It is to be determined at which biaxial strain in the (0001) plane the strain normal to the plane of ZrHf4C5 (R-3m) reaches 1.200 %, within 0.100 %. This is answered by calculations with PET-OMat-S in UPET. Runs are restricted to the settings -2, -1, +1 and +2 %.

The search is started at +2 %, where −1.177 % is found. The next setting is +1 %, since the value so far is too low and a crystal that is stretched in a plane usually gets thinner across it. The run with +1 % returns −0.603 %. The last two runs are joined by a straight line, which meets the target at roughly −2.1 %. A run at −2 %, the nearest available setting, yields 1.156 %. This result is accepted as within the tolerance, and the search is concluded.